NiPdPt2Si4 (Pm) and the pressure needed for a target lattice parameter b

At which pressure does the lattice parameter b of NiPdPt2Si4 (Pm) reach 3.492 Å, within 0.005 Å? Calculations with PBE in VASP 6.6.1 answer this. Each candidate setting must come from this list: 0, 4, 8, 12 and 16 GPa.

The search opens at 0 GPa with a result of 3.524 Å. The current value is too high. It is known that pressure usually shortens the lattice parameters, so the search shifts to 8 GPa and finds 3.468 Å. A linear estimate places the target around 4.6 GPa. We take the nearest setting, 4 GPa, and obtain 3.494 Å. That meets the target of 3.492 Å within the tolerance, so no further runs are needed.